Using r2SCAN as run in the unnamed plane-wave code, calculations are performed for AlGaIn2S6 (P-6m2) at several values of the pressure until its lattice parameter c lies within 0.0060 Å of 15.4117 Å. It should be kept in mind that the runs are restricted to the settings 0, 0.5, 1, 1.5 and 2 GPa.

The initial run is made at 0 GPa and gives 15.4427 Å. So far the value is too high. Since pressure usually shortens the lattice parameters, the next setting should lie on the side that corrects this, and 1 GPa was chosen. It gave 15.3832 Å. By a linear estimate from the two most recent runs, the target lies at about 0.52 GPa. The calculation at the nearest available setting, 0.5 GPa, gives 15.4127 Å. This is close enough to the target to end the search, which took three runs in total.